## HfSi (Pnma): mean nearest-neighbour distance as controlled by biaxial strain in the (001) plane

Using PET-MAD-S 1.6 in UPET 0.3.1, the biaxial strain in the (001) plane was adjusted from run to run to bring the mean nearest-neighbour distance of HfSi (Pnma) to 2.50 Å, within 0.01 Å. The available settings are limited to -3, -2, -1 and 0 %.

At -2 %, the starting point, the result is 2.52 Å. The current value is too high, and stretching a crystal usually moves its atoms apart. The search therefore continued with -3 %, which produced 2.50 Å. As this is close enough to the target of 2.50 Å, no further runs were needed.